Among 11 crystals that contain sulfur, a crystal with a mean nearest-neighbour distance of 1.87 Å, within 0.03 Å, was sought by calculating the mean nearest-neighbour distance of one candidate after another with PBE in VASP 6.6.1. The candidates are listed below together with their known mean atomic masses.

| candidate | structure | mean atomic mass (u) |
|---|---|---|
| Li8Ge2SO7 | Pm | 19.2 |
| AlGaS3 | R-3 | 38.6 |
| Cd2SeSO8 | Amm2 | 38.7 |
| KHf2BiS6 | P4/mmm | 79.7 |
| Na8S3O | Pm-3m | 24.7 |
| Na2HgSI | P4/mmm | 81.1 |
| Ti8SeC2S | C222 | 43.2 |
| Sr2SnS4 | Ama2 | 60.3 |
| Mo4SeS7 | R3m | 57.3 |
| MgHg3SeS3 | R3m | 100.2 |
| GaInCu2S4 | I-4 | 55.0 |

For crystals that contain sulfur, earlier calculations indicate that the mean nearest-neighbour distance is mostly larger where the mean atomic mass is higher. The search made use of this.

1. Starting with KHf2BiS6, the calculation gives a mean nearest-neighbour distance of 2.66 Å.
2. The value being too high, the search turns to Na8S3O, which has a lower mean atomic mass (24.7 u). Its calculated value is 2.66 Å.
3. This is too high, so a crystal with a lower mean atomic mass is taken next: Li8Ge2SO7, with a mean atomic mass of 19.2 u. It gives 1.89 Å.

Its result meets the target of 1.87 Å within the tolerance, which identifies it as the crystal sought.